Volume per atom of WAs2 (C2/m) as a function of strain along [010] under uniaxial stress

We search for the strain along [010] under uniaxial stress that brings the volume per atom of WAs2 (C2/m) to 16.962 Å³ ± 0.010 Å³, using HSE06 in the unnamed code. The accessible settings are limited to 0, +1, +2 and +3 %.

At 0 %, the first calculation yields 16.683 Å³. Because stretching a crystal usually gives it more volume, a value that is too low points to +2 % as the next setting. That run gives 16.871 Å³. By a linear estimate, the target lies at about +3.0 %. The next run uses +3 %, the nearest available, and gives 16.960 Å³. This is within the tolerance, so the search ends after three runs.